The aim is to find the pressure at which the minimum direct gap of H3C4S3N (P2_1/c) reaches 0.623 eV, within 0.010 eV. Calculations with LDA in GPAW 26.7.0 are used to answer this. The calculations used crystal structures that had been relaxed beforehand with HSE06+D3. The choice is limited to 0, 0.5, 1 and 2 GPa, because runs were possible only at these settings.

The search begins at 0 GPa, and the result there is 0.777 eV.

With the first run at the limit of the range and its value too high, only the settings on the far side were left to try. 0.5 GPa came next and gave 0.687 eV.

A linear estimate from the last two runs puts the target at about 0.86 GPa, so the next run is at 1 GPa, the nearest setting available. It gives 0.628 eV.

The result lies close enough to 0.623 eV to count as a match, and the search stopped here.